The goal is the thickness of a film with (100) faces at which BaLi2GeS4 (I-42m) has an electron affinity of 3.74 eV, to within 0.03 eV. Each run uses r2SCAN+D3(BJ) in the unnamed code. Before these calculations, each structure was relaxed with r2SCAN. Runs are possible only at 6.7, 10, 13.4 and 16.7 Å.

We start at 6.7 Å and get 3.25 eV.

The result is too low, and the first run sat at the edge of the range. So only one direction is left. Running 10 Å gives 3.65 eV.

That is closer, yet still short of the target. So we continue to 16.7 Å and get 3.83 eV.

Of the runs at 10 Å and 16.7 Å, one is above the target and one below. The next run, at 13.4 Å, between the two, gives 3.74 eV.

The target is 3.74 eV, and this result lies within the tolerance. We stop here.